**Screening films with (110) faces for a given ionisation energy**

Among 9 films with (110) faces, which has an ionisation energy of 7.135 eV, within 0.200 eV? To find out, we calculated the ionisation energy of one candidate at a time with HSE06 in VASP 6.6.1. From earlier calculations, the band gap of each candidate is known. We list these values here.

```
candidate      crystal structure    film  band gap (eV)
TaNO(110)                 P2_1/c   7.0 Å           2.92
Pb3TeSe2(110)               P2/m   7.6 Å           1.23
Sr2MgSb2(110)             Cmc2_1   9.2 Å           1.22
Sr2ZnAsP(110)             Cmc2_1  16.3 Å           1.29
Mg3BN3(110)               P4/mmm   8.7 Å           1.61
SiO2(110)                 rutile   8.9 Å           5.63
Ba3ZnN2O(110)             P4/mmm  14.4 Å           1.28
CdZnS2(110)                I-42d   6.0 Å           3.08
GeSn4Te5(110)                 I4  13.9 Å           1.18
```

Earlier results for films with (110) faces show that those with a larger band gap mostly have a higher ionisation energy. We use this to guide the choice of candidates.

We started with Sr2MgSb2(110), which gives 3.349 eV. Since the result is too low, we moved to a larger band gap and calculated SiO2(110) (5.63 eV), obtaining 8.989 eV. Too high a value calls for a smaller band gap. The next candidate is TaNO(110), at 2.92 eV, and it gives 6.044 eV. The value lies below the target. A crystal with a larger band gap is therefore next: CdZnS2(110), whose band gap is 3.08 eV. It gives 6.586 eV. We ended the search at this point. Both the values obtained so far and the rule used to pick candidates indicate that the wanted crystal should have a band gap between 3.08 eV and 5.63 eV. No candidate left untried lies in this window. The nearest value came from CdZnS2(110) (6.586 eV).